At which share of Pd replaced by Sn would the density of Li2CdPd (Heusler) come to 5.72 g/cm³, within 0.05 g/cm³? This was determined by PBEsol calculations in GPAW. The workflow allowed runs at 0, 25, 50, 75 and 100 % and at no other settings.

Starting at 75 %, the calculated value was 5.86 g/cm³.
Being too high, the first result alone did not indicate which way to move. A second run at 100 % gave 5.61 g/cm³.
The search ended without a setting that met the tolerance. The target of 5.72 g/cm³ lay between the results for the neighbouring settings 75 % and 100 %, but neither was close enough. The closer of the two was 100 %, with 5.61 g/cm³. A straight line between the two results reached the target at about 89 %.